Using GPAW and PBE+D3(BJ), the band gap is calculated for candidates from a set of 15 crystals that contain silicon, one at a time, until a value within 0.2 eV of 3.8 eV is found. Structures used in these calculations had been relaxed with PBE.

The mean atomic mass of each candidate is already known and is listed below.

<table>
<tr><th>candidate</th><th>mean atomic mass (u)</th></tr>
<tr><td>Si5GeN8 (Pm)</td><td>23.22</td></tr>
<tr><td>Si5GeSb8 (Pm)</td><td>84.80</td></tr>
<tr><td>SiGeO4 (P-3m1)</td><td>27.45</td></tr>
<tr><td>Ce2Al2SiGe (Imm2)</td><td>72.49</td></tr>
<tr><td>Ge2SiN4 (Imma)</td><td>32.77</td></tr>
<tr><td>SiO2 (P3_221)</td><td>20.03</td></tr>
<tr><td>SnSiO4 (P-42_1m)</td><td>35.13</td></tr>
<tr><td>MgSiN2 (I-42d)</td><td>20.10</td></tr>
<tr><td>Si5P6O25 (R-3)</td><td>20.17</td></tr>
<tr><td>SiPb (wurtzite)</td><td>117.64</td></tr>
<tr><td>ZnSiO3 (R32)</td><td>28.29</td></tr>
<tr><td>Si5Ge2SnC4 (P3m1)</td><td>37.70</td></tr>
<tr><td>Si3GeSn4 (Pm)</td><td>78.97</td></tr>
<tr><td>Si2GeO6 (C2)</td><td>24.98</td></tr>
<tr><td>MgSiN2 (P-6m2)</td><td>20.10</td></tr>
</table>

In earlier results for crystals that contain silicon, crystals with a higher mean atomic mass mostly had a smaller band gap, and this is used to direct the search. Candidate 1: Si5P6O25. Calculated band gap: 5.6 eV. Above target. Selecting a higher mean atomic mass: Si5Ge2SnC4, mean atomic mass 37.70 u, result 0.0 eV. Linear estimate: target at mean atomic mass ≈ 25.80 u. Nearest remaining candidate: Si2GeO6, mean atomic mass 24.98 u. Result: 4.6 eV. Assuming a linear relation between the last two points gives 27.19 u. The remaining candidate closest to this in mean atomic mass is SiGeO4 (27.45 u). Its value is 3.7 eV. The search is complete: the crystal sought has been identified after four runs.